At which biaxial strain in the (001) plane does the density of MnSb2S4 (C2/m) come to 4.52 g/cm³, within 0.01 g/cm³? This is answered by rev-vdW-DF2 calculations carried out in VASP. Runs are restricted to -1.5, -0.75, 0, +0.75 and +1.5 %, and no other settings can be used.

A first run is made at +0.75 %, giving 4.43 g/cm³.

It is known that stretching a crystal usually lowers its density. With the current value too low, -0.75 % was therefore chosen next, and 4.49 g/cm³ was obtained.

From a straight line through the last two results, the target is expected at about -1.50 %. The run at -1.5 %, the nearest possible, gives 4.52 g/cm³.

This is within the tolerance, and the search ends.